**Zn10TeSe8S (Cm): the biaxial strain in the (001) plane that gives a chosen band gap**

At which biaxial strain in the (001) plane does the band gap of Zn10TeSe8S (Cm) come to 0.903 eV? The tolerance is 0.004 eV. Runs are done with PBEsol in VASP. The available settings are -3, -2, -1 and 0 %. No others can be run.

The search starts at -3 %, which gives 0.820 eV. Run one was at an extreme setting. The value was below the target. Only one direction is left to search. -2 % was tried next. Result: 0.861 eV.

By a straight line through the last two results, the target lies near -1.0 %. -1 % is the closest setting available. It yields 0.889 eV. The last step went the right way but not far enough. The next run is at 0 %. It gives 0.902 eV. This is within the tolerance. The search ends here.